The aim is to find the strain along [010] under uniaxial stress at which the mean nearest-neighbour distance of Li2PdO2 (Immm) comes to 1.9422 Å, within 0.0010 Å. Calculations with PBEsol in VASP 6.6.1 are used for this. Only the settings -2.25, -1.5, -0.75 and 0 % are available for runs.

The first run, at 0 %, gives 1.9514 Å. The value obtained is too high. Physically, stretching a crystal usually moves its atoms apart. The search accordingly proceeds to -1.5 %, with a result of 1.9325 Å. The last two runs, joined by a straight line, point to about -0.73 %. At -0.75 %, the nearest setting available, the result is 1.9418 Å. This is within the tolerance, and the search ends here.